Finding the share of Se replaced by Te that gives Zn2Cd2SeS3 (P3m1) a target density

We want the share of Se replaced by Te at which Zn2Cd2SeS3 (P3m1) has a density of 4.76 g/cm³, give or take 0.01 g/cm³. The runs below use r2SCAN in VASP 6.6.1. For this one, runs can be done at 0, 33.3, 66.7 and 100 % and nowhere in between.

A first calculation at 66.7 % comes out at 4.83 g/cm³.

Too high, but a single run doesn't show the trend. A second run at 0 % gives 4.74 g/cm³.

The results at 0 % and 66.7 % fall on either side of the target. A run at 33.3 %, between the two, gives 4.79 g/cm³.

No setting hits the target. The neighbouring settings 0 % and 33.3 % give results on either side of 4.76 g/cm³, but neither is within the tolerance. The closer one is 0 %, with 4.74 g/cm³. A straight line between the two results reaches 4.76 g/cm³ at about 13 %.